# Finding a target maximum zone-centre phonon frequency without LO shift among crystals of two elements

Among 11 crystals of two elements, one with a maximum zone-centre phonon frequency without LO shift of 231 cm⁻¹, within 6 cm⁻¹, is sought. Calculations use SevenNet-l3i5 in SevenNet, for one candidate at a time. The volume per atom of each candidate is known from earlier calculations. The values are listed below.

```
candidate  structure  volume per atom (Å³)
Mn3Ga          Pm-3n                  11.7
Ge3Pb           P3m1                  28.5
Co7Ru           Amm2                  11.4
ZrS2        fluorite                  20.9
Pt2Sb         P4/nmm                  18.7
NiAg            R-3m                  14.7
Cr3Si          Fm-3m                  11.6
Hf2Au         I4/mmm                  20.6
Co4Pd           Cmcm                  12.1
W2Mo5           C2/m                  16.0
TiTa            Cmmm                  17.6
```

The choice follows a trend seen in earlier results for crystals of two elements. Those with a larger volume per atom mostly have a lower maximum zone-centre phonon frequency without LO shift.

First comes Co7Ru. Its result is 282 cm⁻¹.

This is too high. So a crystal with a larger volume per atom is next: W2Mo5, with a volume per atom of 16.0 Å³. It gives 204 cm⁻¹.

A straight line through the last two results puts the target at a volume per atom of about 14.4 Å³. Of the crystals left, NiAg comes nearest, with 14.7 Å³. It gives 228 cm⁻¹.

This crystal meets the target of 231 cm⁻¹. No more candidates need testing.